We want to find which of 11 crystals of three elements has a minimum direct gap of 1.770 eV, within 0.100 eV. We calculate the minimum direct gap for one candidate at a time with PBE+D3(BJ) in GPAW 26.7.0. Earlier calculations supply the mean nearest-neighbour distance for all candidates, and I list them here.

```
candidate       mean nearest-neighbour distance (Å)
AlCuCl4 (Cmmm)                               2.3408
CaClF (P3m1)                                 2.5025
Zn2SeS (R3m)                                 2.3582
W3MoSe8 (Pmm2)                               2.5312
NbBiBr8 (C2/m)                               2.6038
GaInSe2 (Pm)                                 2.5509
Mo2Se3S (C2/m)                               2.4627
TaBiCl8 (P2)                                 2.3973
NaBiO2 (P4mm)                                2.2451
MgSnO2 (Pm)                                  2.0421
As5P3O12 (P1)                                1.7206
```

For crystals of three elements, earlier results link a larger mean nearest-neighbour distance to a smaller minimum direct gap in most cases, and this guides the choice. The first candidate is GaInSe2, and its minimum direct gap is 0.476 eV. Because the result is too low, we move to a smaller mean nearest-neighbour distance and choose AlCuCl4 (2.3408 Å). Its result is 1.263 eV. From a linear estimate based on the last two results, we expect the target near a mean nearest-neighbour distance of 2.2054 Å. The nearest remaining candidate is NaBiO2, at 2.2451 Å, which yields 1.269 eV. This is below the target, so we pick a crystal with a smaller mean nearest-neighbour distance next: MgSnO2, with a mean nearest-neighbour distance of 2.0421 Å. It gives 1.714 eV. The result falls within the tolerance, so this is the crystal the search is after.